At which strain along [010] under uniaxial stress does the density of NbRh (Pmma) reach 10.68 g/cm³, within 0.01 g/cm³? We answer this with PBEsol calculations in VASP. Only the settings -2, -1, 0, +1 and +2 % are available for runs.

The search begins at 0 %, which gives 10.57 g/cm³. So far the result is too low. We know that stretching a crystal usually lowers its density, so we move to −2 % and get 10.68 g/cm³. The result is within the tolerance, so no more runs are needed. The search took two runs.